# Dependence of the density of Mo3Sb2 (R-3m) on pressure

At which pressure does Mo3Sb2 (R-3m) reach a density of 9.09 g/cm³, within 0.04 g/cm³? This is determined by calculations with r2SCAN in VASP 6.6.1. The data set contains runs at 0, 3, 6 and 9 GPa and at no other settings.

Starting value: 9.01 g/cm³ at 0 GPa.

Value so far: too low. Physically, pressure raises the density. The search therefore moves to 6 GPa, with the result 9.39 g/cm³.

Between 0 GPa and 6 GPa lies the target. The intermediate setting 3 GPa gives 9.21 g/cm³.

No setting reaches the target. 0 GPa and 3 GPa are neighbouring settings whose results bracket 9.09 g/cm³, but neither lies within the tolerance. The closest is 0 GPa, with 9.01 g/cm³. Linear interpolation between the two results reaches 9.09 g/cm³ at about 1.2 GPa.